Problem: at which shear strain between [11-20] and [1-100] does the band gap of Al3GaO6 (R3) reach 4.69 eV, within 0.01 eV? We answer this with PBEsol calculations in ABINIT. Calculations are available only at the following settings: 0, +1.5, +3 and +4.5 %.

Starting at 0 %, the calculation yields 4.75 eV.

Our first choice was an extreme setting, and it produced a value that is too high. Only one side of the range is left to search. Running +3 % gives 4.70 eV. That value lies close enough to the target of 4.69 eV, and the search stops after two runs.